# Dependence of the volume per atom of TiTaAl6 (P4/mmm) on biaxial strain in the (001) plane

This section determines, by PET-MAD-S 1.6 calculations in UPET 0.3.1, the biaxial strain in the (001) plane that brings the volume per atom of TiTaAl6 (P4/mmm) to 15.88 Å³ within 0.03 Å³. Calculations are available only at the following settings: -1, -0.5, 0, +0.5 and +1 %.

Run 1: at -1 %, result 15.36 Å³.

It is known that stretching a crystal usually gives it more volume. With the present value too low, the next run uses 0 % and gives 15.61 Å³.

A straight line through the last two runs reaches the target at about +1.08 %. The nearest available setting is +1 %, which gives 15.86 Å³.

The result lies within the tolerance, so the search ends here.